## Finding the pressure that gives LaNbO4 (I4_1/a) the wanted lattice parameter a

For LaNbO4 (I4_1/a), I look for the pressure that brings the lattice parameter a to 5.430 Å, with a tolerance of 0.005 Å. Each run is a PBE calculation in the unnamed code. The settings at which I am able to carry out runs are 0, 3, 6 and 9 GPa.

My first run is at 3 GPa. The result is 5.395 Å.
My result is too low at this point. Since pressure usually shortens the lattice parameters, the next setting should be 0 GPa. It gives 5.432 Å.
The result is close enough to the target, so I end the search after two runs.